I search for the strain along [1-100] under uniaxial stress that brings the transverse strain of SnS2 (R-3m) to -0.3 % ± 0.1 %, calculating with rev-vdW-DF2 in Quantum ESPRESSO. I can run calculations only at the following settings: -2.4, -1.2, +1.2 and +2.4 %.

The first run, at -2.4 %, gives 0.7 %. The value so far is too high. Since a crystal that is stretched in one direction usually shrinks across it, I moved to -1.2 %, which gives 0.3 %. Fitting a straight line to the last two runs, I expect the target near +0.6 %. The run at +1.2 %, the nearest option, gives -0.3 %. The value is close enough to -0.3 %, so I end the search after three runs.

For reference, I give the full list of runs in the order in which they were carried out.

```
strain (%),transverse strain (%)
-2.4,0.7
-1.2,0.3
1.2,-0.3
```